At which biaxial strain in the (0001) plane does the birefringence of NaScO2 (R-3m) reach -0.2877, give or take 0.0020? Calculations with PBEsol in Quantum ESPRESSO 7.5 can answer that. The possible settings are 0, +1.5, +3 and +4.5 %. Runs at other values are not an option.

We start at 0 % and get -0.2746. The opening run sat at one end of the range of settings, and its value was too high. With only one direction left to explore, we move to +1.5 %, which produces -0.2871. That is within the tolerance, so the search ends here after two runs.